A search among crystals of space group I-42m for a prescribed Young's modulus

The target is a Young's modulus of 34.9 GPa ± 6.0 GPa. Among 12 crystals of space group I-42m, candidates are calculated one by one using PET-OMAD-S (UPET).

The volume per atom of the candidates, known from previous calculations, is listed below.

| candidate | volume per atom (Å³) |
|---|---|
| Cs3TaO8 | 18.446 |
| NbCu3S4 | 18.071 |
| HfCu4S4 | 17.635 |
| ZnAg2SnS4 | 22.251 |
| GaAl3N4 | 10.712 |
| Al4AsP3 | 21.028 |
| Mg2AlAuTe4 | 31.325 |
| Hf4SiGe3S4 | 16.729 |
| In4AsP3 | 26.080 |
| CdAg2GeTe4 | 31.393 |
| Li2ZnSnS4 | 20.729 |
| Ga4AsP3 | 20.712 |

Previous results for crystals of space group I-42m establish a tendency for the Young's modulus to be lower where the volume per atom is larger. The search makes use of this. For ZnAg2SnS4, the first candidate, the calculated Young's modulus is 53.4 GPa. Since the result is too high, the next candidate has a larger volume per atom. Mg2AlAuTe4, with 31.325 Å³, gives 37.2 GPa. This is the crystal that was sought, and the search ends.